For GaSb (wurtzite), the minimum direct gap depends on thickness of a film with (10-10) faces. The aim is a value of 0.613 eV, within 0.009 eV. The calculations are done with PBEsol in Quantum ESPRESSO 7.5. The settings at which a calculation may be performed are restricted to 3.7, 7.5, 11.2 and 14.9 Å.

Start at 14.9 Å. The result is 0.558 eV. The first run used a setting at one end of the range. Its result was too low. Only settings on one side remain. The next run uses 7.5 Å. It gives 0.639 eV. The results at 7.5 Å and 14.9 Å bracket the target. A run at 11.2 Å lies in between. It gives 0.616 eV. The target is met within the tolerance. That ends the search after three runs.